We looked for a crystal among 10 films that contain tellurium whose ionisation energy is 4.14 eV, with a tolerance of 0.05 eV. Each candidate was calculated in turn with LDA in SIESTA. From earlier calculations we already know the mean nearest-neighbour distance for every candidate. These values are shown here:

| candidate | crystal structure | film | mean nearest-neighbour distance (Å) |
|---|---|---|---|
| CaPbTeS(11-20) | – | 9 Å, S at the surface | 2.83 |
| Na2Te(111) | antifluorite | 8.4 Å | 3.04 |
| CaPbTe2(11-20) | – | 9 Å, Te at the surface | 3.04 |
| GaInTe5(100) | I-4 | 11.9 Å | 2.70 |
| SnPb2TeSe2(110) | I4/mmm | 9.2 Å | 2.98 |
| SnPbTeSe(100) | P4/nmm | 4.4 Å | 2.88 |
| InCuTe2(110) | I-42d | 6.5 Å | 2.58 |
| Zn2TeSe(11-20) | R3m | 6.2 Å | 2.46 |
| Pb2TeSe(11-20) | R-3m | 4.4 Å | 2.88 |
| SrZnTe2(110) | – | 9 Å, Zn at the surface | 2.90 |

To pick candidates, we used a trend from earlier results for films that contain tellurium. There, a larger mean nearest-neighbour distance mostly comes with a lower ionisation energy.

We started with Pb2TeSe(11-20), which gives 4.93 eV. The result is too high. Na2Te(111), with a mean nearest-neighbour distance of 3.04 Å, is a candidate with a larger mean nearest-neighbour distance, and it gives 4.16 eV. This matches 4.14 eV within the tolerance, so the search is over.